The task is to find the strain along [100] under uniaxial stress at which HfTiV2O8 (Cmm2) has a volume per atom of 10.85 Å³, to within 0.01 Å³. The volume per atom is calculated with PBE in VASP 6.6.1. Only the settings -2.4, -1.2, 0, +1.2 and +2.4 % are available for the runs, so the answer has to be one of these.

The first run, at 0 %, gives 10.93 Å³.

It is known that stretching a crystal usually gives it more volume. Since the value so far is too high, this points the search toward -2.4 %, and that setting gives 10.85 Å³.

Since this value lies within the tolerance, no further run is needed.